Finding the strain along [001] under uniaxial stress at which Ge2BiSbS5 (Cm) reaches a chosen band gap

For Ge2BiSbS5 (Cm), the question is what strain along [001] under uniaxial stress gives a band gap of 0.634 eV, within 0.006 eV. Runs at different settings were calculated in GPAW with HSE06@PBE. A separate method, r2SCAN, was used to relax the crystal structures before these calculations were made. Calculations can only be carried out at the following settings: -1.5, -1, -0.5 and 0 %.

The search starts at 0 %, where the result is 0.700 eV. Since the first result was too high and it came from the setting at the very end of the range, the search had to move in the only direction left. This led to -1 %, which gave 0.645 eV.

This moved in the right direction, but not by enough. A run further on, at -1.5 %, gives 0.614 eV. No setting gives a result within the tolerance. The settings -1.5 % and -1 % are next to each other, and the target of 0.634 eV falls between their results. Of the two, -1 % comes closest with 0.645 eV, and a linear interpolation places the target at roughly -1.18 %.

The following table gathers every run from this section, listed in the order they were made.

| strain (%) | band gap (eV) |
|---|---|
| 0 | 0.700 |
| -1 | 0.645 |
| -1.5 | 0.614 |